Which of 11 crystals that contain silver has a density of 3.45 g/cm³, to within 0.30 g/cm³? To answer this, the density is calculated for individual candidates in turn, using PBE+D3(BJ) in CP2K.

For all candidates, the mean atomic mass is available in advance, as given in the following table.

| candidate | structure | mean atomic mass (u) |
|---|---|---|
| RbAgCl2 | P-3m1 | 66.1 |
| MgAg | CsCl type | 66.1 |
| LuAgPF | R3m | 83.2 |
| Ag3SI | R3 | 96.5 |
| Ag2SnPbSe4 | I-4 | 107.2 |
| AlAgSe2 | I-42d | 73.2 |
| AgAu2N | P4/mmm | 129.0 |
| Cs2LiAgCl4 | P4mm | 65.3 |
| Ag2HgSn | F-43m | 133.8 |
| AgCl | CsCl type | 71.7 |
| AgAu2Bi | P-6m2 | 177.7 |

Previous results for crystals that contain silver suggest that a higher mean atomic mass is mostly accompanied by a higher density. The next candidate is chosen on this basis. The first candidate is Ag3SI, whose density comes out as 7.03 g/cm³. Since the result exceeds the target, the next candidate should have a lower mean atomic mass. This is Cs2LiAgCl4 (65.3 u), which gives 3.58 g/cm³. The crystal sought has thus been found after two runs.